### Screening of crystals of three elements by minimum direct gap

Calculations with HSE06@PBE in GPAW were performed for one candidate at a time, in order to identify among 10 crystals of three elements one whose minimum direct gap is 8.95 eV, within 0.30 eV. Before the present calculations, all structures had been relaxed using PBEsol.

The following table gives the known mean atomic mass of every candidate.

```
candidate,mean atomic mass (u)
GeSnO4 (Pmn2_1),42.56
NbAlO4 (P-4m2),30.65
Ba2SrF6 (P-3m1),52.92
CdSnS2 (P3m1),73.81
Cd5HgS6 (P3m1),79.58
Mg4H7F (Amm2),10.27
Al2GaF9 (P4/mmm),24.56
Mg6TeS5 (P3m1),36.14
KBrO3 (R3m),33.40
ZnAl2S4 (spinel),35.37
```

The selection was guided by earlier results for crystals of three elements, in which a higher mean atomic mass is mostly accompanied by a smaller minimum direct gap.

A value of 1.77 eV was obtained for the first candidate, CdSnS2. A crystal with a lower mean atomic mass was needed after this low value, and Al2GaF9, at 24.56 u, was calculated, giving 8.74 eV. The search was accordingly concluded, this crystal being the one that was looked for.